Finding a crystal with a chosen density among crystals of three elements

Which of 8 crystals of three elements has a density of 3.1 g/cm³, within 0.2 g/cm³? We calculate the density with PW91 in VASP 6.6.1, one candidate after another.

The mean atomic mass of each candidate is already known and appears in the following table.

| candidate | structure | mean atomic mass (u) |
|---|---|---|
| SrAuSi3 | I4mm | 74 |
| Sr3SnO | Pm-3m | 80 |
| Li3BrO | Pm-3m | 23 |
| BaTiO3 | Amm2 | 47 |
| TlCu2S2 | I4/mmm | 79 |
| KNbO3 | cubic perovskite | 36 |
| BPO4 | I-4 | 18 |
| LaRhGe3 | I4mm | 92 |

For crystals of three elements, earlier results link a higher mean atomic mass to a mostly higher density, and the search relies on this link.

The search starts at LaRhGe3, whose density is 7.5 g/cm³. The result is too high. A lower mean atomic mass points to Li3BrO, with 23 u, and the calculation gives 3.1 g/cm³. This crystal is the one the search looks for, so it ends here.